**Matching a wanted maximum gap near the Fermi level within point defects in crystals that contain nitrogen**

We seek a crystal among 10 point defects in crystals that contain nitrogen with a maximum gap near the Fermi level of 2.891 eV, within 0.100 eV. The maximum gap near the Fermi level is computed for one candidate at a time. The calculations use PBE in VASP.

From earlier calculations we have the following distances to the site's neighbours.

```
candidate   crystal structure                      defect  mean distance to neighbours (Å)
InAlN2                   R-3m   C-doped, cell of 28 atoms                             2.22
GeSn2N4                    Pm   C-doped, cell of 28 atoms                             2.07
BN                   wurtzite   C-doped, cell of 36 atoms                             1.59
Al2GaN3                  P3m1   B-doped, cell of 48 atoms                             1.68
MgGeN2                   R-3m  In-doped, cell of 28 atoms                             2.28
Sc2Al2InN5                R3m                       20% O                             2.25
SiGe5N8                    Pm  Ga-doped, cell of 28 atoms                             1.91
V3Sb3N8                    R3  Ge-doped, cell of 28 atoms                             2.38
Sc3Al2N5                 R-3m  In-doped, cell of 40 atoms                             2.25
Al2Ga3InN6                 Cm   O-doped, cell of 24 atoms                             2.09
```

Earlier results for point defects in crystals that contain nitrogen show a pattern. Those with a larger distance to the site's neighbours mostly have a smaller maximum gap near the Fermi level. This guides the choice.

The first calculation is for In-doped MgGeN2. It yields 1.659 eV. Too low. The next candidate needs a smaller distance to the site's neighbours. We take C-doped GeSn2N4, at 2.07 Å. The result is 0.286 eV. This result of C-doped GeSn2N4 runs against the guide. So the distance to the site's neighbours is not the only thing that counts. We go on with the search. The next candidate, C-doped BN, has a smaller distance to the site's neighbours of 1.59 Å, chosen because the last result was too low. Its result is 4.693 eV. The result lies above the target. So we move to a larger distance to the site's neighbours. Ga-doped SiGe5N8, with 1.91 Å, gives 2.313 eV. The value is too low. We choose B-doped Al2GaN3, whose distance to the site's neighbours is smaller, at 1.68 Å. It returns 2.950 eV. The result meets 2.891 eV. So this crystal is the answer.